Screening crystals that contain silicon for a target mean nearest-neighbour distance

Among 10 crystals that contain silicon, one with a mean nearest-neighbour distance within 0.0300 Å of 2.4910 Å is sought. Calculations are performed with SevenNet-l3i5 in SevenNet for a single candidate at a time.

Known values of the mean atomic mass are listed for each candidate in the table below.

| candidate | structure | mean atomic mass (u) |
|---|---|---|
| TiSiO4 | P-3m1 | 23.32 |
| Si2GeSn | Cm | 61.88 |
| HfSi3O8 | R3m | 32.56 |
| Ni4SiGe3 | Pm | 60.09 |
| W3MoSi6Ge2 | C2/m | 80.10 |
| HfTiV2Si8 | Amm2 | 46.08 |
| Co2NiRuSi8 | P4/mmm | 41.86 |
| CdCu2SiS4 | Pmn2_1 | 49.48 |
| Co2Ni2SiGe | P3m1 | 55.99 |
| Ni2RuMo3Si3 | P3m1 | 65.62 |

Since earlier results for crystals that contain silicon show a larger mean nearest-neighbour distance mostly where the mean atomic mass is higher, the candidates are chosen with this in view.

For TiSiO4, the first candidate, the mean nearest-neighbour distance comes out as 1.6987 Å. The value is below the target. A higher mean atomic mass is therefore sought, and Si2GeSn (61.88 u) is calculated next, giving 2.4804 Å. It is thus the crystal that was sought, and the search ends here.